The volume per atom of Nb3CN2 (Pmmn) should come to 10.75 Å³, within 0.02 Å³. The question is which biaxial strain in the (001) plane achieves this. Runs with PBE in Quantum ESPRESSO are used to find out. The search is limited to -3, -2, -1 and 0 %. Runs cannot be made at any other setting.

At -1 %, the first calculation gives 10.85 Å³. The value so far is too high. It is known that stretching a crystal usually gives it more volume. The next setting is therefore -3 %. It gives 10.63 Å³.

The last two runs define a straight line. It meets the target near -1.9 %. The run is made at -2 %, the nearest setting, and gives 10.74 Å³. This lies within the tolerance. The search took three runs.